For GeSnTe2 (Pm), we look for the share of Te replaced by Se that gives a lattice parameter b of 4.188 Å within 0.010 Å. Each run is a calculation with PET-OMat-S in UPET. Calculations can be carried out only at the following settings: 0, 25, 50, 75 and 100 %.

Starting at 25 %, the value comes out as 4.303 Å.

This is too high. Since a single run does not show in which direction to proceed, a second run is made at 75 %. It gives 4.191 Å.

This agrees with the target of 4.188 Å within the tolerance, which concludes the search after two runs.